Which of 11 crystals that contain aluminium has an elastic constant C13 of 27 GPa, within 4 GPa? The elastic constant C13 is calculated for one candidate at a time with PET-OMAD-S in UPET 0.3.1. For each candidate, the formation energy has already been calculated. These values are as follows.

\begin{tabular}{lr}
\hline
candidate & formation energy (eV/atom) \\
\hline
Al2Ga2InAs5 (I-4m2) & -0.32 \\
Al2GaAs2P (P3m1) & -0.43 \\
Hf3AlB8 (P6/mmm) & -0.77 \\
ScAlB2N4 (P3m1) & -0.93 \\
NbAlRh2 (P4/mmm) & -0.77 \\
Al3Ga3Sb2As4 (P3m1) & -0.26 \\
Al2GaInN4 (P-42m) & -0.85 \\
Al4Bi2SbAs (P-42m) & -0.05 \\
AlBSbP (R3m) & -0.09 \\
InAlSb2 (R3m) & -0.08 \\
NbAlC2 (P-6m2) & 0.15 \\
\hline
\end{tabular}

For crystals that contain aluminium, previous results indicate that the elastic constant C13 is mostly lower where the formation energy is higher. The choice of candidates is guided accordingly.

The first result, for ScAlB2N4, is 134 GPa. The value lies above the target. Moving to a higher formation energy, the next choice is InAlSb2 (formation energy: −0.08 eV/atom), with the result 26 GPa. Since the value is sufficiently close to the target of 27 GPa, this is the crystal that was being looked for. The search required two runs.